**Selection by density among crystals of space group Cm that contain carbon**

Target: a density of 4.90 g/cm³ within 0.20 g/cm³, among 10 crystals of space group Cm that contain carbon. Each candidate is calculated in turn with PBE in GPAW 26.7.0. The mean atomic mass of each candidate is already known:

| candidate | mean atomic mass (u) |
|---|---|
| Si5Ge2C3 | 32.17 |
| TaSi3C4 | 39.16 |
| Si3Ge3SnC | 54.11 |
| Si7Ge3C4 | 33.04 |
| TaNb5C5 | 64.14 |
| Si6GeSnC8 | 28.50 |
| Si8GeC3 | 27.78 |
| Hf2Ti3B2C3 | 55.82 |
| Si5SnC4 | 30.72 |
| Ti3Ge3SnC | 61.53 |

In earlier results for crystals of space group Cm that contain carbon, the density is mostly higher where the mean atomic mass is higher. Candidates are chosen accordingly. First candidate: TaSi3C4, giving 6.02 g/cm³. Too high. Next is Si5Ge2C3, whose mean atomic mass is lower at 32.17 u, giving 3.78 g/cm³. A straight line through the last two results puts the target at a mean atomic mass of about 35.66 u. Of those left, Si7Ge3C4 comes nearest (33.04 u) and gives 3.80 g/cm³. Mean atomic mass of the wanted crystal, as inferred from the results and the search rule: between 33.04 u and 39.16 u. No untried candidate lies in this range, so the search stops here. The closest value, 3.80 g/cm³, belongs to Si7Ge3C4.